At which biaxial strain in the (010) plane does the density of HfTiO4 (Cm) reach 5.69 g/cm³, within 0.01 g/cm³? Calculations with MACE-MPA-0 in MACE answer this. The available runs use 0, +1, +2 and +3 %, and nothing lies in between.

The first run, at 0 %, gives 5.90 g/cm³. At this point the value is too high. The next run uses +2 %, because stretching a crystal usually lowers its density, and it gives 5.77 g/cm³. A linear estimate from the last two runs puts the target near +3.2 %. We run the nearest available setting, +3 %, and obtain 5.70 g/cm³. This meets the target of 5.69 g/cm³ within the tolerance, after three runs in total.